The question is at which share of Hf replaced by Zr the density of CaHfTe3 (Pnma) equals 6.2 g/cm³, to within 0.1 g/cm³. It is answered by PBEsol calculations carried out in Quantum ESPRESSO. Runs are available only at the following settings: 0, 25, 50, 75 and 100 %.

The initial calculation at 0 % yields 6.7 g/cm³.

The initial run, at the outermost available setting, gave a value that is too high. One side of the range is left. 25 % is tried next and yields 6.5 g/cm³.

Direction correct, step insufficient. Next run at 50 %: 6.2 g/cm³.

This is within the tolerance, and the search ends.